I want to find the pressure at which the lattice parameter b of PtRuS4 (Cmmm) reaches 7.486 Å, within 0.009 Å, using PBEsol calculations in VASP. The settings open to me are 0, 3, 6 and 9 GPa, and nothing else.

At 9 GPa the result is 7.372 Å. Result is too low. From physics, pressure usually shortens the lattice parameters. Next I ran 6 GPa, and it gave 7.426 Å. By a straight line through the last two results, the target lies at about 2.7 GPa. I ran the nearest setting, 3 GPa, and got 7.485 Å. Good enough: the result is within tolerance, and I made three runs in total.

I list every run so far below, in the order in which it was made.

```
pressure (GPa)	b (Å)
9	7.372
6	7.426
3	7.485
```